The target is a mean nearest-neighbour distance of 2.097 Å for ZnO (rock salt), with a tolerance of 0.002 Å. We vary the share of Zn replaced by Mg and calculate each setting with r2SCAN in VASP. The choice is limited to 0, 25, 50, 75 and 100 %. Runs at other settings are not possible.

Our starting point is 50 %, which gives 2.118 Å.

Since the result is too high and the direction is not yet known, a second run follows at 25 %, giving 2.129 Å.

Following a straight line through the last two runs leads to roughly 98 %. The closest available setting, 100 %, yields 2.097 Å.

This is within the tolerance, so the search ends here.